## Looking through crystals that contain niobium for a given density of states near the Fermi level

We look for a density of states near the Fermi level of 0.75 states/eV per atom, to within 0.05 states/eV per atom, among 14 crystals that contain niobium, calculating the candidates one by one with MS2 in GPAW 26.7.0. All structures used here had first been relaxed with r2SCAN.

For every candidate we already know the mean atomic mass, given in the following table.

| candidate | mean atomic mass (u) |
|---|---|
| NbGe2 (I4/mmm) | 79.39 |
| NbP (rock salt) | 61.94 |
| NbP (WC type) | 61.94 |
| NbN (WC type) | 53.46 |
| TiNbC2 (R-3m) | 41.20 |
| ZrNbC2 (R-3m) | 52.04 |
| NbCd (Pmma) | 102.66 |
| Nb6GaPt (Pm-3) | 102.78 |
| Nb6AlGa (Pm-3) | 81.77 |
| Hf3Nb3C4 (P3m1) | 86.22 |
| NbAl (Cmmm) | 59.94 |
| NbCrAlC (P-6m2) | 45.97 |
| NbW2Si4Ge2 (C2/m) | 79.80 |
| Nb2Ru (I4/mmm) | 95.63 |

Within crystals that contain niobium, earlier results show the mean atomic masses and densities of states near the Fermi level mostly rising together, with a higher mean atomic mass usually meaning a higher density of states near the Fermi level. This is what guides our choice. The first candidate is NbGe2, and its density of states near the Fermi level comes out as 0.31 states/eV per atom. The value is too low. NbCd has a higher mean atomic mass, namely 102.66 u, so it comes next, giving 0.75 states/eV per atom. With this result inside the tolerance, the search has found its crystal after two runs.